## In search of the right biaxial strain in the (10-10) plane: the density of VWS4 (P-6m2)

The aim here is to find the biaxial strain in the (10-10) plane at which VWS4 (P-6m2) attains a density of 6.243 g/cm³, to within 0.030 g/cm³. The answer comes from calculations with PBE+D3(BJ), run in the unnamed code. Within this study, a crystal can be computed at -3, -1.5, 0, +1.5 and +3 % only.

A first calculation at +1.5 % yields 5.779 g/cm³. It is well established that stretching a crystal usually lowers its density. As the current result was too low, the setting -1.5 % was the sensible next choice, and it returned 6.087 g/cm³. On a linear estimate from the last two runs, the target lies near -3.0 %. The nearest setting on offer is -3 %, with a result of 6.250 g/cm³. With this result inside the tolerance, the search is complete after three runs.

For reference, all of the runs discussed so far are collected in the following table, in the sequence in which they were made.

| strain (%) | density (g/cm³) |
|---|---|
| 1.5 | 5.779 |
| -1.5 | 6.087 |
| -3 | 6.250 |